Candidates: 8 crystals of space group P-3m1. Wanted: a volume per atom of 30.309 Å³, tolerance 0.600 Å³. The volume per atom is computed candidate by candidate with PBE+U in the unnamed plane-wave code.

Known mean atomic mass of each candidate:

```
candidate  mean atomic mass (u)
ScGaCu2O4                  38.2
AlGaCu2O4                  36.0
AlInCu2O4                  41.6
GaInCu2O4                  47.0
ScAlCu2O4                  32.9
WMo2S9                     55.4
WMo2O9                     43.3
WMo2Se9                    90.5
```

Guide for this search: among crystals of space group P-3m1, those with a higher mean atomic mass mostly have a larger volume per atom. This comes from earlier results.

1. The search starts with WMo2S9, which gives 25.708 Å³.
2. The result is below the target. WMo2Se9 has a higher mean atomic mass (90.5 u) and is tried next. It gives 30.303 Å³.

The target was 30.309 Å³. This crystal meets it. No further candidates are needed.